The strain along [110] under uniaxial stress required for a given volume per atom of CdCu2SnSe4 (I-42m)

The question considered here is at which strain along [110] under uniaxial stress the volume per atom of CdCu2SnSe4 (I-42m) reaches 24.788 Å³, to within 0.020 Å³. It is answered by calculations with r2SCAN in VASP. The available settings are restricted to 0, +1, +2 and +3 %, and no intermediate values can be computed.

A first calculation at +2 % yields 24.743 Å³. The next run uses +3 % and gives 24.821 Å³. This setting was chosen because the value so far was too low, and stretching a crystal usually gives it more volume. For the neighbouring settings +2 % and +3 %, the results lie on either side of the target of 24.788 Å³. Neither is close enough to it. A linear estimate puts the target at about +2.6 %, and the closest of the available settings is +3 %, which gives 24.821 Å³.